The search looks among 14 crystals that contain indium for one with a formation energy of -0.73 eV/atom ± 0.04 eV/atom. Candidates are calculated one by one with PBE in Quantum ESPRESSO 7.5.

The mean atomic mass of each candidate is known in advance:

```
candidate	mean atomic mass (u)
InAgAsCl (I2_12_12_1)	83
Ga3In2As2P3 (Cm)	68
In2MoO6 (P4_2/mnm)	47
GaIn3As2P2 (R3m)	78
Ga3InBiSb2P (Cm)	101
GaInAs2 (Cm)	84
Ga2In2SbP3 (R3m)	73
GaInSbN (R3m)	80
In2CdTe2Se2 (C2)	108
AlGa3In2N6 (Pm)	46
Sc3InBN5 (R3m)	33
Al2In3Sb3As2 (R3m)	91
YSc3In2N6 (Pmm2)	45
Al2In3P5 (R3m)	55
```

For crystals that contain indium, earlier results indicate that the formation energy is mostly higher where the mean atomic mass is higher. The choice of candidates follows this trend. For Al2In3Sb3As2, the first candidate, the formation energy comes out at -0.18 eV/atom. Above target, so the search moves to Ga3In2As2P3, with a lower mean atomic mass (68 u), and obtains -0.32 eV/atom. To bring the value down, AlGa3In2N6 is chosen for its lower mean atomic mass of 46 u. It yields -0.35 eV/atom. Since the value is above the target, the next candidate has a lower mean atomic mass: Sc3InBN5 at 33 u, giving -0.70 eV/atom. With this result the crystal in question is found, after four runs.